The task is to find the share of Ag replaced by Cu at which CdAg2I4 (I-42m) has a volume per atom of 36.660 Å³, within 0.200 Å³. The runs use GFN1-xTB in tblite 0.8.0. Only the following settings are available: 0, 25, 50, 75 and 100 %.

To begin, 75 % is tried, giving 34.310 Å³. One run cannot tell which way raises the value, so the next is at 50 %. It gives 35.361 Å³. By a linear estimate from the last two runs, the target lies near 19 %. The closest setting available, 25 %, gives 36.581 Å³. At 25 % the result is 36.581 Å³, which meets the target of 36.660 Å³. That took three runs in all.